## Screening of crystals of space group I-4m2 that contain germanium by shear modulus

To identify which of 10 crystals of space group I-4m2 that contain germanium had a shear modulus of 66.5 GPa within 2.0 GPa, the candidates were calculated individually with r2SCAN in VASP. Previously calculated values of the mean nearest-neighbour distance for the candidates were as follows.

```
candidate   mean nearest-neighbour distance (Å)
Hf2SiGeO8                                  1.75
LaNbSiGeO8                                 1.79
SiGeSn2O8                                  1.75
ZrSiGeSnO8                                 1.76
LaNbGe2O8                                  1.84
Ti2SiGeO8                                  1.73
Si2Ge                                      2.38
Th2SiGeO8                                  1.81
ZrHfSiGeO8                                 1.76
Zr2SiGeO8                                  1.76
```

The choice of candidates was guided by earlier results for crystals of space group I-4m2 that contain germanium, in which the shear modulus was mostly lower where the mean nearest-neighbour distance was larger.

For Hf2SiGeO8, the first candidate, the calculated shear modulus was 106.6 GPa.

To lower the result, a candidate with a larger mean nearest-neighbour distance was selected, namely Si2Ge (2.38 Å). It gave 66.5 GPa.

With this result the search was complete, as the crystal met the target.